Tuning the lattice parameter a of Zn2HgTe2Se (P3m1) by pressure

To find the pressure giving Zn2HgTe2Se (P3m1) a lattice parameter a of 4.1471 Å (tolerance 0.0070 Å), a series of PBEsol calculations was run in VASP 6.6.1. Only the settings 0, 2, 4 and 6 GPa can be run.

Run 1 at 4 GPa gives 4.1875 Å.

So far the value is too high. It is known that pressure usually shortens the lattice parameters. The next setting is therefore 6 GPa, which gives 4.1450 Å. The result is within the tolerance, so no further runs are needed. Total: two runs.